Question: which biaxial strain in the (001) plane gives SnO2 (rutile) a volume per atom of 12.29 Å³, to within 0.03 Å³? Runs with SevenNet 0.13.0 at the SevenNet-l3i5 level settle it. No setting other than -2, -1, 0, +1 and +2 % can be run.

Starting at 0 %, we obtain 12.61 Å³.

The value so far is too high. Since stretching a crystal usually gives it more volume, the next setting is −2 %, which gives 12.30 Å³. The result is within tolerance, which ends the search after two runs.